Using VASP with PBEsol, I looked for the biaxial strain in the (110) plane at which the magnetocrystalline anisotropy per volume of FeCo (CsCl type) came to -0.396 MJ/m³, allowing a deviation of 0.050 MJ/m³. I was limited to runs at 0, +1.5, +3 and +4.5 %, so no intermediate settings were tried.

Starting at +4.5 %, I got -0.943 MJ/m³. The result from the first run, made at an end setting, was too low. Because no setting existed past that end, the search could only continue in one direction, and +3 % gave -0.684 MJ/m³.

A linear estimate from the previous two points gave about +1.3 %. I ran the nearest available setting, +1.5 %, which gave -0.366 MJ/m³. With that run inside the tolerance, the search was complete after three runs.